Locating the pressure that sets the volume per atom of NaNO3 (R-3c)

The question was at which pressure the volume per atom of NaNO3 (R-3c) comes to 12.182 Å³, within 0.100 Å³. We answered it with PET-OMat-S calculations in UPET 0.3.1. The calculations are limited to 0, 2, 4, 6 and 8 GPa.

The initial run at 6 GPa resulted in 11.154 Å³. So far the result is too low. It is known that pressure lowers the volume per atom. The search therefore moves to 4 GPa. There the value is 11.618 Å³. Drawing a straight line through the last two results gives about 1.6 GPa for the target. The closest setting available, 2 GPa, gave 12.208 Å³. This lies within the tolerance of the target value. No further runs are needed.